HgCdTe2 (P3m1): volume per atom against share of Cd replaced by Zn

Goal: the share of Cd replaced by Zn where HgCdTe2 (P3m1)'s volume per atom comes to 33.139 Å³, within 0.100 Å³. Calculations are done with Stillinger-Weber in LAMMPS. Runs are possible only at 0, 25, 50, 75 and 100 %.

The calculation at 75 % comes first. It gives 31.597 Å³. Too low, and one run gives no direction. A second run follows at 100 %. It gives 30.890 Å³. The last two runs give a straight line. It reaches the target at about 20 %. We run at 25 %, the nearest setting, and get 33.087 Å³. This is within the tolerance. The search ends.

The table gives every run from above, in the order of calculation.

| share replaced (%) | volume per atom (Å³) |
|---|---|
| 75 | 31.597 |
| 100 | 30.890 |
| 25 | 33.087 |